We determine, with r2SCAN calculations in VASP 6.6.1, the pressure that brings the lattice parameter c of AlGaIn2S6 (P-6m2) to 15.3266 Å within 0.0060 Å. Calculations are available only at 0, 0.5, 1, 1.5 and 2 GPa.

We start at 0 GPa, which gives 15.4382 Å. The value so far is too high. Since pressure usually shortens the lattice parameters, the next setting is 1 GPa, which gives 15.3789 Å.

From a linear estimate through the last two points, the target lies at about 1.88 GPa. The run at the nearest available setting, 2 GPa, gives 15.3230 Å. The result lies within the tolerance, so the search stops here.